# Finding the biaxial strain in the (001) plane that gives PtW3 (Pm-3n) a chosen volume per atom

Suppose we want the volume per atom of PtW3 (Pm-3n) to be 17.01 Å³, within 0.03 Å³. At which biaxial strain in the (001) plane does this happen? We find out through calculations with EAM, run in LAMMPS. Only -1, 0, +1 and +2 % are available as settings for the runs, and any answer must be chosen from among them.

To get started, we calculate at 0 % and obtain 16.56 Å³.

Because the current value is too low, we need to push it the other way. Here a basic physical fact helps: stretching a crystal usually gives it more volume. Following it, we choose +1 % and obtain 16.79 Å³.

Using a straight line through the last two points, we estimate that the target lies at about +2.0 %. The run at +2 %, the nearest available setting, yields 17.01 Å³.

The result lies within the tolerance, which means the search is finished. Reaching 17.01 Å³ took three runs.